# Finding a crystal with a chosen band gap among crystals that contain vanadium

For a set of 8 crystals that contain vanadium, the task is to find one with a band gap of 3.50 eV, within 0.20 eV. Candidates are calculated one by one with HSE06+D3(BJ) in the unnamed code. All structures used here had first been relaxed with r2SCAN. The candidates and their known mean atomic masses are listed in the table.

| candidate | structure | mean atomic mass (u) |
|---|---|---|
| V2O5 | Pmmn | 25.98 |
| NbVSe4 | P2_1/c | 76.62 |
| NbVO4 | P2_1 | 34.64 |
| NbVS4 | P2_1/c | 45.35 |
| Na3VO4 | I-42m | 22.99 |
| VCu3O4 | I-42m | 38.20 |
| K3VO4 | I-42m | 29.03 |
| VAg3O4 | I-42m | 54.82 |

The choice was guided by earlier results for crystals that contain vanadium, among which those with a higher mean atomic mass mostly have a smaller band gap.

The first candidate is NbVS4, and its band gap comes out as 0.00 eV.

The value lies below the target. The next candidate, V2O5, has a lower mean atomic mass of 25.98 u and gives 3.42 eV.

This is within the tolerance, and the search ended after two runs with this crystal.